For HfSiC2 (P3m1), which strain along [1-100] under uniaxial stress gives a density of 7.316 g/cm³ within 0.004 g/cm³? Calculations with rSCAN in VASP 6.6.1 answer this. We can run at 0, +1, +2 and +3 % and at no other setting.

Start at +2 %. Result: 7.283 g/cm³. It is known that stretching a crystal usually lowers its density. The value is too low, so +1 % is the next setting. It gives 7.313 g/cm³. The target was 7.316 g/cm³. This result is within the tolerance, so the search stops.